The question was which of these 10 indium-doped crystals that contain sulfur reaches a maximum gap near the Fermi level of 2.6 eV, give or take 0.1 eV. I worked through them one by one with HSE06 in the unnamed plane-wave code.

Here is the distance to the site's neighbours for each candidate, taken from earlier calculations:

```
candidate,crystal structure,defect,mean distance to neighbours (Å)
GeS2,I-42d,"In-doped, cell of 48 atoms",2.4578
ZnAg2SiS4,Pc,"In-doped, cell of 32 atoms",2.6386
ZnCu2GeS4,Pmn2_1,"In-doped, cell of 32 atoms",2.4457
AlAg2BS4,I-4,"In-doped, cell of 40 atoms",2.4312
TiS2,I4_1/amd,"In-doped, cell of 24 atoms",2.6026
ZnCu2SiS4,Pmn2_1,"In-doped, cell of 32 atoms",2.6447
BaBBiS4,P-1,"In-doped, cell of 42 atoms",2.4442
Zn3Cd2Se4S,R3m,"In-doped, cell of 40 atoms",2.5943
MgPb5Se4S2,C2/m,"In-doped, cell of 48 atoms",3.0135
AgGaS2,I-42d,"In-doped, cell of 32 atoms",2.4603
```

From what we already know about indium-doped crystals that contain sulfur, a smaller maximum gap near the Fermi level usually comes with a larger distance to the site's neighbours. That guided the next pick. First up was In-doped Zn3Cd2Se4S, at 1.4 eV. As the last result was too low, the search moved to a smaller distance to the site's neighbours and took In-doped AlAg2BS4 (2.4312 Å), giving 3.0 eV. Joining the last two results with a straight line, I expected the target at a distance to the site's neighbours of roughly 2.4720 Å. So I took In-doped AgGaS2 (2.4603 Å) and got 2.1 eV. That was too low. I tried In-doped BaBBiS4 next, with a distance to the site's neighbours of 2.4442 Å, which is smaller, and found 2.5 eV. So this one fits, and I did not need to look further.